Which of these 10 crystals with the half-Heusler structure has a minimum optical phonon frequency of 128 cm⁻¹, within 4 cm⁻¹? I calculated the minimum optical phonon frequency with optB88-vdW in SIESTA 5.4.2, one candidate at a time. The volume per atom of each candidate is already known from earlier calculations, and I list it in the table below.

```
candidate	volume per atom (Å³)
NaSrSb	36.544
YPtBi	25.695
NaSrP	28.880
NaSrAs	30.851
YNiBi	22.661
CoMoSi	14.340
IrMoSi	16.877
ScRhSe	19.172
RuMoSi	16.491
ScRhS	17.576
```

Earlier results for crystals with the half-Heusler structure show that those with a larger volume per atom mostly have a lower minimum optical phonon frequency. I used this to guide the choice. The search starts at IrMoSi, whose minimum optical phonon frequency is 238 cm⁻¹. To bring the value down I chose NaSrAs, with a larger volume per atom (30.851 Å³). It gives 156 cm⁻¹. From a linear estimate over the last two runs, the volume per atom should be about 35.623 Å³. The closest remaining candidate is NaSrSb at 36.544 Å³, which gives 129 cm⁻¹. This is the crystal I was looking for, so the search ends here.